Finding the shear strain between [100] and [010] at which Sc3AlN4 (C2/m) reaches a target minimum optical phonon frequency

For Sc3AlN4 (C2/m), the question was which shear strain between [100] and [010] would bring the minimum optical phonon frequency to 175.29 cm⁻¹, within 2.00 cm⁻¹. Runs with PBE in the unnamed code were made to settle it. The available settings were 0, +2.25, +4.5 and +6.75 %, and no calculations were made between or beyond them.

The first run, at 0 %, gave 182.18 cm⁻¹. With the first run at the end of the available range and its result too high, every remaining candidate lay on one side. We took +4.5 % next and obtained 174.10 cm⁻¹. This was within the tolerance of the target, and the search ended after two runs. Interpolated between the runs, the value of 175.29 cm⁻¹ itself corresponded to about +3.84 %.